Among 11 crystals of space group P2 I want to find one with an effective hole mass of 2.774 mₑ, within 0.090 mₑ. The effective hole mass is computed with r2SCAN in the unnamed plane-wave code for one candidate after another. From earlier calculations I already know the band gap of each candidate:

| candidate | band gap (eV) |
|---|---|
| TaNbBi2O8 | 2.7 |
| Zr2HfSi3O12 | 5.4 |
| Cd6TeSe3S2 | 0.5 |
| Hg6TeSe3S2 | 0.9 |
| TaNbIn2O8 | 3.9 |
| Hf3SnS8 | 0.5 |
| SnSiO4 | 2.9 |
| Al2Ga2SbAs2P | 0.8 |
| YScNb2O8 | 4.0 |
| ZrTi3O8 | 3.2 |
| Zr2Si3GeO12 | 5.0 |

I rely on a pattern seen earlier for crystals of space group P2: those with a larger band gap mostly show a larger effective hole mass.

I start with TaNbBi2O8, whose effective hole mass comes out at 0.863 mₑ. That is too low, so I turn to a crystal with a larger band gap: Zr2Si3GeO12, at 5.0 eV. It gives 2.718 mₑ. The result lies within the tolerance of the target, which makes this the crystal I wanted.